For GaAl3N4 (P6_3mc), the share of N replaced by P was sought at which the calculated lattice parameter a equals 6.91 Å within 0.07 Å. All runs used PET-MAD-S 1.6+D3(BJ) in UPET. Runs are restricted to 0, 25, 50, 87.5 and 100 %.

A value of 6.23 Å is obtained in the first run, at 0 %.

At the outermost setting the value already fell short of the target, which leaves settings on one side only. Of these, 25 % is run next, with a result of 6.62 Å.

A linear estimate from the last two points puts the target near 44 %, so the next run is at 50 %, the closest available setting. It yields 6.94 Å.

Since this is within the tolerance, no further runs are needed, and the search is complete after three runs.

In the table that follows, each run mentioned above appears in the order in which it was performed.

| share replaced (%) | a (Å) |
|---|---|
| 0 | 6.23 |
| 25 | 6.62 |
| 50 | 6.94 |